**Looking for the right volume per atom among crystals of space group Imm2**

Which of 9 crystals of space group Imm2 has a volume per atom of 30.2 Å³, within 0.3 Å³? Calculations with PBE+D3 in SIESTA 5.4.2, one candidate at a time, can find out. Each candidate comes with a known mean atomic mass, shown in the following table.

```
candidate    mean atomic mass (u)
Ba3In2S3O3                   71.4
Al3As2P                      43.6
Al3SbAsP                     51.4
Ga3SbAsP                     72.8
Ba3In2Se3O3                  84.2
Al5P4N                       27.3
ZnHg2Te3                    141.6
In7As2P5                     79.2
In3SbAsP                     95.4
```

Earlier results for crystals of space group Imm2 show that those with a higher mean atomic mass mostly have a larger volume per atom as well, which helps guide the choice.

1. First up is Al5P4N, with a result of 18.3 Å³.
2. To bring the value up, a crystal with a higher mean atomic mass is chosen: In3SbAsP, at 95.4 u. It gives 30.4 Å³.

This crystal fits, and the search ends here.